## Tuning the minimum direct gap of WMoTe3Se (P3m1) by biaxial strain in the (0001) plane

For WMoTe3Se (P3m1), the biaxial strain in the (0001) plane is sought at which the minimum direct gap equals 0.597 eV within 0.009 eV. All runs use LDA in Quantum ESPRESSO 7.5. The crystal structures had been relaxed with rev-vdW-DF2 before these calculations. Runs exist for -1, -0.5, 0, +0.5 and +1 % only.

A first calculation at 0 % returns 0.685 eV. The result exceeds the target. To find the direction, a second run follows at +1 % and yields 0.597 eV. After two runs, the setting +1 % meets the target of 0.597 eV with a result of 0.597 eV.